The question here concerns NaCl (rock salt): for what pressure is its band gap equal to 5.9 eV, within 0.1 eV? I address it with PBE, as implemented in VASP. The available data are limited to the settings 0, 2, 4, 6 and 8 GPa.

The run at 6 GPa, with which I began, gives 5.7 eV. As the value is too low and its dependence on the setting is not yet known, I made a second run at 4 GPa. It gives 5.5 eV. On a linear estimate from the last two runs, the target lies at about 8.0 GPa. The next run was therefore at 8 GPa, which is as close as the settings allow, and it gives 5.9 eV. The result falls within the tolerance, and three runs were enough to reach it.